At which share of In replaced by Al does the bulk modulus of InAs (zinc blende) reach 67.56 GPa, within 0.80 GPa? Calculations with PBEsol in VASP 6.6.1 should answer this. The available settings are 0, 25, 50, 75 and 100 %, and no others.

A first run at 0 % comes out at 55.81 GPa.

Too low on the first run, at the edge of the range. Only one direction is left to search. With 25 %, the result is 59.77 GPa.

Going by a straight line through the last two results, the target should be near 74 %. At 75 %, the nearest setting, we get 67.96 GPa.

Good enough. The search is finished.